This entry determines the biaxial strain in the (001) plane at which Ga3In5N8 (P-4) attains a volume per atom of 14.280 Å³, within a tolerance of 0.008 Å³. The calculations use PBE and were run in VASP 6.6.1. Calculations can be performed only at the following settings: -0.5, 0, +0.5 and +1 %.

A first calculation at 0 % yields 14.332 Å³.

At this stage the result is too high. It is known that stretching a crystal usually gives it more volume, and the search therefore moves to −0.5 %, where the value is 14.275 Å³. With 14.275 Å³ at −0.5 %, the target is met after two runs.